At which strain along [100] under uniaxial stress does the density of HfO2 (Pca2_1) come to 10.23 g/cm³, within 0.01 g/cm³? We answer this with calculations using PBE in VASP. Only the settings -1, 0, +1 and +2 % were available for the calculations.

Starting with 0 %, we get 10.35 g/cm³. The value so far is too high. Since stretching a crystal usually lowers its density, the next setting should lie on the side that corrects this, so we try +1 %, which gives 10.29 g/cm³. A straight line through the last two runs reaches the target at about +2.0 %. The nearest available setting is +2 %, which gives 10.22 g/cm³. That is close enough to the target of 10.23 g/cm³, and the search stops after three runs.